Target: a minimum direct gap of 6.50 eV, within 0.20 eV, among 12 crystals of four elements. Calculations run one candidate at a time, with PBE0 in VASP. Before these runs, all structures were relaxed using r2SCAN.

For guidance, the known mean atomic mass of all candidates:

| candidate | mean atomic mass (u) |
|---|---|
| Cu2HgGeS4 (I-42m) | 66.07 |
| AlGaSbAs (Cm) | 73.35 |
| GaBiTeS2 (Imm2) | 94.08 |
| ZrSi2GeO8 (P3m1) | 29.00 |
| YScAlN3 (Amm2) | 33.81 |
| TiSi2GeO8 (P3m1) | 25.39 |
| Ba2HfTiO6 (Amm2) | 59.70 |
| CdHgTeS (Pmm2) | 118.16 |
| NaAuH2S2 (Pm) | 47.68 |
| HfSi2GeO8 (P3m1) | 36.27 |
| ZnSiSbAs (I2_12_12_1) | 72.54 |
| ZrHf2TiO8 (P-42m) | 52.01 |

For crystals of four elements, earlier calculations found a smaller minimum direct gap mostly where the mean atomic mass is higher. The next candidate is picked on that basis.

1. The first candidate is CdHgTeS. Its minimum direct gap comes out as 1.22 eV.
2. Since the value is too low, ZrHf2TiO8 is tried next for its lower mean atomic mass of 52.01 u. It gives 5.85 eV.
3. A linear estimate from the last two results points to a mean atomic mass near 42.72 u. The closest remaining candidate is NaAuH2S2, at 47.68 u, which gives 2.85 eV.
4. Contrary to the rule of thumb, NaAuH2S2 moved away from the target, so the mean atomic mass is not all that matters. The search continues. To raise the result, the next crystal has a lower mean atomic mass: TiSi2GeO8, at 25.39 u. Its calculation gives 7.04 eV.
5. Following a straight line through the last two results, a mean atomic mass of about 28.26 u should fit. ZrSi2GeO8, with 29.00 u, is the nearest remaining and gives 6.59 eV.

This is the crystal sought, and the search ends.